# Screening of crystals of two elements for a given elastic constant C11

This report covers a search among 12 crystals of two elements for an elastic constant C11 of 66 GPa within 10 GPa. Each candidate is calculated separately with PET-OMAD-S in UPET 0.3.1.

Starting point: volume per atom per candidate, from earlier calculations.

```
candidate     structure  volume per atom (Å³)
GaBi           wurtzite                  31.6
Rb2Se      antifluorite                  41.9
ScN         zinc blende                  14.2
CuIr3             P-6m2                  13.6
TaP             WC type                  15.5
VPd              P4/mmm                  13.6
TaAs             I4_1md                  17.1
Bi4Se3             R-3m                  29.6
NaAu2       cubic Laves                  19.7
InNi          CsCl type                  14.9
Si3Sn               R3m                  23.3
CuAu             P4/mmm                  14.2
```

Among crystals of two elements, a larger volume per atom has mostly gone with a lower elastic constant C11 in earlier results, and the search uses this to choose the next candidate. Si3Sn is calculated first and gives 120 GPa. The value exceeds the target. Next is Bi4Se3, which has a larger volume per atom (29.6 Å³). Result: 66 GPa. The value agrees with 66 GPa within tolerance, which identifies this crystal as the one being searched for.